Using PBEsol in SIESTA, I calculate the effective hole mass of 12 crystals that contain silicon one at a time until one reaches 0.536 mₑ within 0.090 mₑ. The geometries come from a prior relaxation carried out with PBE.

The table gives the band gap of each candidate, taken from earlier calculations.

```
candidate     structure  band gap (eV)
TaInSi2O8         I-4m2           3.38
ZrSi7C8            P3m1           0.76
SiGe                 Cm           0.54
Si9Ge               R3m           0.47
ZrSi3O8           P-4m2           3.30
Si6SnC7             R3m           0.55
ScInSi2O7            C2           3.33
SiGe3Sn4N8           P1           1.12
TaAlSi2O8         I-4m2           3.59
SiC11                Cm           1.98
ZrHfSi2Ge2N8         Pm           1.91
Al2Ga2SiO8         C2/m           3.05
```

Earlier results for crystals that contain silicon show that those with a larger band gap mostly have a larger effective hole mass. I use this to choose the next candidate. I start with ScInSi2O7, which gives 2.507 mₑ. Above the target. A crystal with a smaller band gap comes next, ZrSi7C8 with 0.76 eV, giving 1.047 mₑ. Too high, so I move to a smaller band gap and pick Si9Ge (0.47 eV). The result is 0.200 mₑ. The straight line through the last two results crosses the target at a band gap near 0.59 eV. The nearest candidate still open is Si6SnC7, with 0.55 eV, and its result is 0.567 mₑ. That matches the target of 0.536 mₑ within the tolerance, and I stop after four runs.